### Search among crystals that contain lanthanum for a target maximum zone-centre phonon frequency without LO shift

Sought: a crystal among 11 crystals that contain lanthanum whose maximum zone-centre phonon frequency without LO shift is 874.0 cm⁻¹, within 30.0 cm⁻¹. The maximum zone-centre phonon frequency without LO shift is obtained with PET-OMat-S in UPET 0.3.1, for one candidate at a time.

The mean atomic mass of each candidate is already known and is listed below.

| candidate | structure | mean atomic mass (u) |
|---|---|---|
| LiLaVAs2 | Pmmm | 69.33 |
| RbSrLaWO6 | F-43m | 59.18 |
| La3Tl | Cu3Au type | 155.28 |
| La2ZnSiO6 | P4/mmm | 46.73 |
| LaLuFe4 | F-43m | 89.54 |
| LaAu2B2 | I4/mmm | 110.89 |
| La2Co2I | P-6m2 | 104.52 |
| La3Sc3Tl2C2 | P-4m2 | 98.44 |
| LaYRu6Sn4 | P6/mmm | 109.09 |
| LaVSO2 | P4/mmm | 50.78 |
| La2NiSiO6 | P4/mmm | 46.06 |

The choice was guided by earlier results for crystals that contain lanthanum, in which the maximum zone-centre phonon frequency without LO shift is mostly lower where the mean atomic mass is higher.

First, RbSrLaWO6 is calculated, giving a maximum zone-centre phonon frequency without LO shift of 824.9 cm⁻¹.

Since the value is too low, a candidate with a lower mean atomic mass is chosen. LaVSO2 (50.78 u) gives 469.8 cm⁻¹.

The result for LaVSO2 does not follow the rule of thumb and lies further from the target. Other factors besides the mean atomic mass evidently play a part. The search continues. Since the value is too low, a candidate with a lower mean atomic mass is chosen. La2NiSiO6 (46.06 u) gives 855.9 cm⁻¹.

The target 874.0 cm⁻¹ is thereby met, so this crystal was taken as the one looked for.